**Search for the share of Zr replaced by Pd at which ZrCu (CsCl type) reaches a given density of states near the Fermi level**

At which share of Zr replaced by Pd does the density of states near the Fermi level of ZrCu (CsCl type) reach 1.1 states/eV per atom, within 0.1 states/eV per atom? Calculations with PBEsol in SIESTA answer this. Only the settings 0, 25, 50 and 75 % are available for runs.

At 75 %, the first calculation gives 0.4 states/eV per atom. Result of the first run, at the edge of the range: too low. The search therefore moves to the only side left and runs 50 %, obtaining 0.8 states/eV per atom.

A straight line through the last two runs reaches the target at about 31 %. The nearest available setting, 25 %, gives 0.9 states/eV per atom. The direction was right but the step too short. Going further, to 0 %, gives 1.1 states/eV per atom. This meets the target 1.1 states/eV per atom within the tolerance. The search ends here, after four runs.